Selecting by volume per atom among crystals of space group P3m1

The task is to identify, from 14 crystals of space group P3m1, a crystal whose volume per atom equals 10.713 Å³ within 0.600 Å³. I proceed candidate by candidate, calculating the volume per atom with r2SCAN+D3(BJ) in the unnamed code.

To guide the search, I use the mean atomic mass, which is known for all candidates and given below.

```
candidate   mean atomic mass (u)
Hf4TiSe8S2                    97
Si4Se7S                       58
Zn4Hg4SeS7                    85
Zr2TeSe2S                     83
Zn4Cd4SeS7                    63
GeSeS                         61
AlAgTe2                       98
PtSnTe4                      137
AlAgSe2                       73
InB5PN5                       22
AlAgS2                        50
Ga3InTe4                     104
GaInSb2                      107
Pd4SeS7                       61
```

Among crystals of space group P3m1, a higher mean atomic mass has mostly gone together with a larger volume per atom in earlier results, and I let this guide my choice. I began with Si4Se7S, for which the volume per atom comes out as 21.077 Å³. Since the value exceeds the target, the next candidate should have a lower mean atomic mass. I chose InB5PN5 (22 u) and obtained 10.552 Å³. That matches the target of 10.713 Å³, and the search among the crystals is complete.